### Band gap of Nb2Pb4O9 (P-3m1) as a function of pressure

Calculations with SCAN in VASP 6.6.1 are used to find the pressure at which the band gap of Nb2Pb4O9 (P-3m1) comes to 2.62 eV, allowing a deviation of 0.03 eV. It should be understood that results can be obtained solely at 0, 2, 4 and 8 GPa.

A first calculation at 4 GPa yields 2.30 eV. The value falls short of the target. One run alone does not indicate the direction of change, so a further run follows at 2 GPa, giving 2.43 eV.

On a linear estimate from the preceding two runs, the target should be met near -0.9 GPa. The next run is at 0 GPa, the nearest setting available, and gives 2.60 eV. This value lies within the tolerance, so no further runs are needed.